This entry tracks the search for the strain along [100] under uniaxial stress that brings the volume per atom of SiGeO4 (Cmmm) to 8.844 Å³, within 0.005 Å³, using vdW-DF-C09 calculations in SIESTA. Runs exist for 0, +0.5, +1 and +1.5 % and for no other settings.

We start at 0 %, which gives 8.808 Å³. The value so far is too low. Since stretching a crystal usually gives it more volume, the next setting to try is +1 %, which gives 8.875 Å³. A straight line through the last two runs reaches the target at about +0.54 %. The nearest available setting is +0.5 %, which gives 8.841 Å³. It is within the tolerance, so the search is done after three runs.